The aim is to identify the strain along [100] under uniaxial stress for which LiVAsO5 (Pnma) exhibits a band gap of 0.32 eV within 0.01 eV. The calculations employ PBE as implemented in Quantum ESPRESSO. Calculations could be carried out only at -0.75, 0, +0.75 and +1.5 %.

A first calculation is made at 0 %, giving 0.35 eV.
The result exceeds the target. As the direction of the dependence is not yet known, a further run at +1.5 % is performed, yielding 0.42 eV.
A straight line through the last two runs reaches the target at approximately -0.64 %. The nearest available setting, -0.75 %, gives 0.32 eV.
With this result inside the tolerance, the search is complete after three runs in total.